# Matching a target density in Ba2TiPbO6 (Amm2) by varying the biaxial strain in the (001) plane

For Ba2TiPbO6 (Amm2), the aim is a density of 6.85 g/cm³ within 0.02 g/cm³. The biaxial strain in the (001) plane is varied, and each setting is calculated with r2SCAN in the unnamed code. The available settings for this search are -1.5, 0, +1.5 and +3 %, so the answer has to be taken from these alone.

At 0 %, the starting point, the result is 7.12 g/cm³. With the value too high, the choice of the next setting follows from the fact that stretching a crystal usually lowers its density. Accordingly, +3 % is tried next, and it yields 6.84 g/cm³. The search is therefore complete after two runs.